Dependence of the volume per atom of InBrO (Pmmn) on strain along [010] under uniaxial stress

Calculations with vdW-DF-cx in SIESTA 5.4.2 are used to determine the strain along [010] under uniaxial stress at which InBrO (Pmmn) has a volume per atom of 22.343 Å³, within 0.020 Å³. Calculations are available only at 0, +1.5, +3 and +4.5 %, so the question can be answered only for these settings.

Starting at 0 %, the calculation returns 22.083 Å³. Given that stretching a crystal usually gives it more volume, and that the present value is too low, the setting +1.5 % follows. Its result is 22.217 Å³. Drawing a straight line through the two most recent results puts the target near +2.9 %. The closest setting that can be used, +3 %, yields 22.338 Å³. With this value inside the tolerance, no further runs are needed.